**Selecting from crystals of four elements by maximum zone-centre phonon frequency without LO shift**

Which of 14 crystals of four elements has a maximum zone-centre phonon frequency without LO shift of 340 cm⁻¹, within 6 cm⁻¹? To find out, we calculate the maximum zone-centre phonon frequency without LO shift of one candidate after another with Stillinger-Weber in LAMMPS. Previous calculations have established the mean nearest-neighbour distance of each candidate. These values are collected here.

| candidate | mean nearest-neighbour distance (Å) |
|---|---|
| Hg6TeSeS4 (P3m1) | 2.563 |
| Zn3Hg3Se2S4 (P3m1) | 2.434 |
| Zn3CdHgS5 (R3m) | 2.382 |
| ZnCd5SeS5 (P31m) | 2.468 |
| Cd4Te2SeS (P3m1) | 2.647 |
| Zn3Cd2Te2Se3 (R3m) | 2.545 |
| Zn4TeSe2S (P3m1) | 2.449 |
| Hg4TeSe2S (Amm2) | 2.605 |
| Hg4TeSe2S (P-42m) | 2.606 |
| Zn4Hg4Te5S3 (P3m1) | 2.551 |
| ZnCd2HgS4 (P-4m2) | 2.464 |
| Zn5HgTeS5 (P3m1) | 2.391 |
| Zn4Te2SeS (P3m1) | 2.475 |
| ZnCd2HgTe4 (Pm) | 2.724 |

In earlier results for crystals of four elements, crystals with a larger mean nearest-neighbour distance were mostly found to have a lower maximum zone-centre phonon frequency without LO shift. This is taken into account when selecting the next candidate.

Starting with ZnCd2HgS4, we obtain a maximum zone-centre phonon frequency without LO shift of 439 cm⁻¹.

To bring the value down, we go to a larger mean nearest-neighbour distance. The candidate Hg4TeSe2S (P-42m), at 2.606 Å, gives 325 cm⁻¹.

Following a straight line through the last two results, the target should lie near a mean nearest-neighbour distance of 2.587 Å. The closest remaining candidate, Hg4TeSe2S (Amm2) at 2.605 Å, gives 324 cm⁻¹.

This does not follow the rule of thumb: Hg4TeSe2S (Amm2) takes the result away from the target. Other factors besides the mean nearest-neighbour distance play a part, and the search goes on. Since the value is too low, the next candidate is Hg6TeSeS4, with a smaller mean nearest-neighbour distance of 2.563 Å. Its result is 341 cm⁻¹.

It matches the target of 340 cm⁻¹ within the tolerance, and the search stops after four runs.